Screening crystals of space group P4mm that contain gold for one particular bulk modulus

Here are 9 crystals of space group P4mm that contain gold. We want one whose bulk modulus comes to 95 GPa, within 3 GPa. Candidates are calculated one after another with PET-OMat-S in UPET 0.3.1.

Each candidate's formation energy is already known from past calculations. The table gathers them in one place.

```
candidate   formation energy (eV/atom)
Cd3CoAgAu3                        0.03
ZrInCoAu                         −0.27
ZrInAuPd                         −0.52
Ni3Au5                            0.05
Au5Pt3                            0.01
BaTiAl4Au4                       −0.42
BaTaAl4Au4                       −0.27
BaHfAl4Au4                       −0.46
Fe2Co3Au3                         0.10
```

Past calculations on crystals of space group P4mm that contain gold point to a trend. A higher formation energy mostly comes with a higher bulk modulus. This guides the choice of candidates.

The first calculation is for Fe2Co3Au3. It yields 151 GPa. That is too high, so the next candidate should have a lower formation energy. The choice is ZrInCoAu, whose formation energy is −0.27 eV/atom. It gives 95 GPa. ZrInCoAu meets the target with 95 GPa. That took two runs.